The aim was to find which of 10 crystals of space group R-3m had a heat capacity at 300 K of 25.2 J/(K·mol of atoms), within 0.4 J/(K·mol of atoms). The heat capacity at 300 K was calculated with PBEsol in VASP 6.6.1, one candidate at a time.

The volume per atom of each candidate was known from earlier calculations and is listed in the table below.

| candidate | volume per atom (Å³) |
|---|---|
| YSc2InN4 | 12.30 |
| TiAl2B6 | 8.43 |
| YOF | 12.89 |
| RbScSe2 | 26.69 |
| NaYS2 | 22.06 |
| Sc2TiB6 | 9.33 |
| GaInO2 | 12.68 |
| Ir | 14.13 |
| Bi | 34.42 |
| Sr2BrN | 23.88 |

Earlier results for crystals of space group R-3m had shown that those with a larger volume per atom mostly had a higher heat capacity at 300 K. This guided the choice of candidates. The search started with GaInO2, for which the result was 20.7 J/(K·mol of atoms). Since the value was below the target, the search moved to a larger volume per atom with Sr2BrN, at 23.88 Å³, which gave 23.9 J/(K·mol of atoms). A linear estimate through the last two results suggested a volume per atom near 28.43 Å³. The nearest remaining candidate, RbScSe2 at 26.69 Å³, yielded 24.5 J/(K·mol of atoms). The result fell short of the target, and Bi, whose volume per atom was 34.42 Å³, was chosen for its larger volume per atom. It gave 25.0 J/(K·mol of atoms). This crystal met the tolerance, and the search stopped after four runs.